### Screening crystals of four elements by bulk modulus

The question is which of 15 crystals of four elements has a bulk modulus of 88.19 GPa, within 5.00 GPa. The bulk modulus is calculated with SevenNet-0+D3(BJ) in SevenNet, one candidate at a time. Previously calculated values of the formation energy are shown below. Each row is one candidate.

| candidate | formation energy (eV/atom) |
|---|---|
| MgZnGa4O8 (F-43m) | -2.061 |
| GaIn6As6P (Imm2) | -0.182 |
| WMoTe2Se2 (P-6m2) | -0.426 |
| Mg2SiSnO6 (R3) | -2.498 |
| SrZnNF (P4/nmm) | -1.644 |
| Mg4SiSnO8 (F-43m) | -2.609 |
| HfSn3SeS7 (P3m1) | -0.807 |
| ZnCdHgTe3 (P3m1) | -0.277 |
| Bi2Sb2Te5Se (C2/m) | -0.230 |
| La3GdPt4Bi4 (P-43m) | -1.019 |
| Mg2Zn3Cd2S7 (R3m) | -0.974 |
| TaNbGa2O8 (P2) | -2.418 |
| ScSbTeSe2 (R3m) | -0.884 |
| NbAlPb2O6 (Pmm2) | -2.177 |
| Mg2CdSnO4 (Pm) | -1.860 |

For crystals of four elements, earlier data link formation energy and bulk modulus in opposite directions. A higher formation energy mostly comes with a lower bulk modulus. The search follows this link.

1. For Bi2Sb2Te5Se, the first candidate, the bulk modulus is 39.15 GPa.
2. This lies below the target. Next is La3GdPt4Bi4, whose formation energy is lower, at -1.019 eV/atom. Its result is 85.77 GPa.

This crystal is the one that was searched for.